Target: a density of 12.66 g/cm³, within 0.30 g/cm³, among 12 crystals that contain molybdenum. Each candidate is calculated with BEEF-vdW in VASP, one after the other. The known mean atomic mass of the candidates is as follows.

```
candidate,structure,mean atomic mass (u)
TaAlMoC,P6_3mc,79
HfMo2C3,P-3m1,68
V2Mo2Si7Ge,Cm,47
CuPtMo2,Pmm2,113
Ni4WMo3S16,C2,51
MoN,P6_3mc,55
HfMoSi,P-62m,101
Ni4WMo3Se16,C2,82
NiPtMo2,Pmm2,111
FeCoPtMo,P4/nmm,101
TaPt2Mo5,P-4m2,131
WMo2Te4Se2,P3m1,116
```

Earlier results for crystals that contain molybdenum show that those with a higher mean atomic mass mostly have a higher density. The search uses this to choose the next candidate.

The first run, for TaAlMoC, yields a density of 9.40 g/cm³. The result lies below the target. Next is NiPtMo2, whose mean atomic mass of 111 u is higher, and the calculation gives 12.72 g/cm³. At 12.72 g/cm³, NiPtMo2 meets the target of 12.66 g/cm³. In total, two runs were needed.